This study seeks the share of Mg replaced by Cd that brings the mean nearest-neighbour distance of MgSe (zinc blende) to 2.5852 Å, within 0.0030 Å, by means of PBEsol calculations with VASP 6.6.1. The set of settings at which runs were possible comprises 0, 25, 50, 75 and 100 % and no others.

We begin at 25 %, which gives 2.5784 Å. The value lies below the target. To establish the direction of change, a second run at 0 % is made, giving 2.5705 Å. A linear estimate from the last two runs gives about 47 %. The nearest setting that can be used is 50 %, yielding 2.5870 Å. The value thus meets the target of 2.5852 Å within the stated tolerance, and the search ends here after three runs.

All runs described above are collected in the table below, in chronological order.

| share replaced (%) | mean nearest-neighbour distance (Å) |
|---|---|
| 25 | 2.5784 |
| 0 | 2.5705 |
| 50 | 2.5870 |